# Target mean nearest-neighbour distance within crystals that contain copper: candidate search

Among 13 crystals that contain copper, one with a mean nearest-neighbour distance of 2.646 Å within 0.030 Å is searched for. Each candidate is calculated in turn with PBEsol using VASP. The mean atomic mass, already known for each candidate, is listed below.

| candidate | structure | mean atomic mass (u) |
|---|---|---|
| AlCu2Rh | P4/mmm | 64 |
| ZrCu2PbS4 | Pm | 69 |
| Sr2FeCuO6 | Fm-3m | 39 |
| ZnCu2SnSeS3 | P1 | 61 |
| AlCu | Fd-3m | 45 |
| NaCuH2Se2 | C2 | 41 |
| CuRuBC | Amm2 | 47 |
| CeCdCuO4 | I4mm | 54 |
| Fe2Co2Ni7Cu | P-4m2 | 59 |
| TiVIn3Cu3 | P4mm | 79 |
| NiCu3 | Cu3Au type | 62 |
| NiCuRh | Imm2 | 75 |
| Al3CoCu | I4mm | 41 |

Earlier results for crystals that contain copper show that those with a higher mean atomic mass mostly have a larger mean nearest-neighbour distance. This is used to guide the choice of candidates. The first candidate is ZrCu2PbS4, with a mean nearest-neighbour distance of 2.364 Å. Since the value is too low, TiVIn3Cu3 is calculated next for its higher mean atomic mass of 79 u. The result is 2.630 Å. The crystal sought is thus identified after two runs.